The question is which of 12 crystals that contain niobium has a mean nearest-neighbour distance of 2.05 Å, within 0.02 Å. The mean nearest-neighbour distance is calculated with PBEsol in Quantum ESPRESSO, one candidate at a time.

The mean atomic mass of each candidate is already known and is listed below.

```
candidate,structure,mean atomic mass (u)
TaNb3N4,P-6m2,64
TaNbCo3Ru3,P4mm,94
Ta2Nb2WSi5,R-3m,87
ZrHfNb2O8,Pmm2,49
LaYTaNbO8,C2,52
Zr4Nb2CN5,Pm,53
HfTa2NbC4,I4/mmm,85
HfNbMo2N4,P2/m,65
NbW3,Fm-3m,161
Nb3N5,Cmcm,44
HfNbO4,P-4m2,56
BaZrNbPbO6,F-43m,62
```

For crystals that contain niobium, earlier results show a larger mean nearest-neighbour distance mostly in those with a higher mean atomic mass. The search follows this.

For LaYTaNbO8, the first candidate, the result is 1.97 Å.

The value is too low, so a higher mean atomic mass is needed. BaZrNbPbO6, at 62 u, gives 2.20 Å.

The last two results give a linear estimate of about 55 u for the mean atomic mass. Among the remaining candidates, HfNbO4 is nearest at 56 u. It gives 2.05 Å.

That meets the target of 2.05 Å, and the search stops after three runs.